Locating a prescribed change in volume per atom among point defects in crystals that contain phosphorus

A search was undertaken among 8 point defects in crystals that contain phosphorus for a change in volume per atom of −2.4 %, within 0.1 %. Candidates are treated individually, with GAM in VASP.

For each candidate, the distance to the site's neighbours has been determined in earlier calculations. These values are as follows.

| candidate | crystal structure | defect | mean distance to neighbours (Å) |
|---|---|---|---|
| ZnCdSi2P4 | I-4 | Hg-doped, cell of 40 atoms | 2.56 |
| BP | wurtzite | Cl-doped, cell of 72 atoms | 2.26 |
| Ga3InAs2P2 | R3m | N-doped, cell of 32 atoms | 2.24 |
| CdSnP2 | I-42d | Ga-doped, cell of 40 atoms | 2.41 |
| Al4In4AsP7 | P2 | S-doped, cell of 32 atoms | 2.58 |
| ZnSnP2 | I-42d | Mo-doped, cell of 40 atoms | 2.38 |
| ZnP2 | Pna2_1 | Sn-doped, cell of 24 atoms | 2.59 |
| InP | rock salt | Sn-doped, cell of 54 atoms | 3.09 |

The choice among the candidates draws on earlier results for point defects in crystals that contain phosphorus, in which those with a larger distance to the site's neighbours mostly also have a larger change in volume per atom. The first candidate is Sn-doped InP, whose change in volume per atom comes out as 1.9 %. As the value is too high, the search moved to a smaller distance to the site's neighbours, taking Ga-doped CdSnP2 (2.41 Å). The outcome was −1.1 %. The result lies above the target. Accordingly, N-doped Ga3InAs2P2 was selected, whose distance to the site's neighbours of 2.24 Å is smaller. Its calculation yielded −2.4 %. The result matches the target of −2.4 %, so this is the crystal that was looked for.